# Co3RuSi8 (Cmmm): the pressure needed for a target lattice parameter b

This search finds the pressure that gives Co3RuSi8 (Cmmm) a lattice parameter b of 10.9316 Å, within 0.0090 Å. Each run is a PBE calculation in VASP. Calculations are available only at 0, 2.5, 5 and 10 GPa.

The search starts at 5 GPa, which gives 11.0169 Å. The value so far is too high. Since pressure usually shortens the lattice parameters, the next run uses 10 GPa, which gives 10.9324 Å. This matches the target within the tolerance. The search ends here, after two runs.